### Searching crystals of space group R32 for a chosen formation energy

One by one, 15 crystals of space group R32 can be calculated with PBEsol in VASP. The question is which of them has a formation energy of -2.8348 eV/atom, within 0.1000 eV/atom.

What is known in advance is the mean atomic mass of each candidate, given in the following table.

| candidate | mean atomic mass (u) |
|---|---|
| KLiTa2O6 | 50.4 |
| YScO3 | 36.4 |
| Sc2SnPbO6 | 51.2 |
| Sc3AlO6 | 25.8 |
| CaCo2SnO6 | 37.3 |
| Zr3Ta2Al | 110.4 |
| Hf2TiN3 | 74.5 |
| Ag3SBr | 87.1 |
| Ni6Bi5Sb | 126.6 |
| BaZrGa2O6 | 46.4 |
| LiAgSb2O6 | 45.4 |
| VFeO3 | 31.0 |
| Cr6Ge5P | 58.8 |
| SiO2 | 20.0 |
| ZrAl2PbO6 | 44.8 |

A pattern from earlier results for crystals of space group R32 helps here: those whose mean atomic mass is higher mostly have a formation energy that is higher.

1. For Hf2TiN3, the first candidate, the result is -1.5762 eV/atom.
2. The result lies above the target. We move to a crystal with a lower mean atomic mass, ZrAl2PbO6 (44.8 u), and get -2.6648 eV/atom.
3. If the last two results are joined by a straight line, the target falls at a mean atomic mass of roughly 40.2 u. Of the remaining crystals, CaCo2SnO6 (37.3 u) is nearest, and it yields -1.5682 eV/atom.
4. The value for CaCo2SnO6 moves the wrong way, showing that more than mean atomic mass matters. The search carries on. Since the result is too high, the search turns to SiO2, whose mean atomic mass is lower at 20.0 u. Its result is -2.8584 eV/atom.

This crystal meets the target, and the search stops here.